For GaAlAs2 (P-4m2), the question is which biaxial strain in the (001) plane yields a strain normal to the plane of 0.7 %, within 0.1 %. The answer is sought through PBE calculations performed with CP2K. Only the settings -1.6, -0.8, +0.8 and +1.6 % are accessible to the calculations.

At +0.8 %, the initial calculation yields −0.7 %. At this stage the result is too low. It is known that a crystal that is stretched in a plane usually gets thinner across it. The search therefore moves to −1.6 %, where the value is 1.4 %. From the last two runs, a linear estimate puts the target at approximately −0.80 %. The nearest setting that can be used is −0.8 %, which gives 0.7 %. With this result inside the tolerance, the search stops.